This brief records a search for the share of As replaced by P that brings the lattice parameter c of AlGa3In2As6 (C2) to 5.58 Å, to within 0.01 Å, using PET-MAD-S 1.6+D3(BJ) as implemented in UPET. The admissible settings are limited to 0, 16.7, 50, 83.3 and 100 %.

The run at 0 % returns 5.79 Å.

An extreme setting was used for the first run, and the resulting value exceeded the target. The remaining settings all lie on one side of it. Of these, 16.7 % came next and gave 5.75 Å.

A straight line through the last two runs reaches the target at about 88 %. The nearest available setting, 83.3 %, gives 5.62 Å.

The change was in the right direction but insufficient. Continuing to 100 % yields 5.58 Å.

The value is sufficiently close to the target of 5.58 Å, and the search is complete after four runs.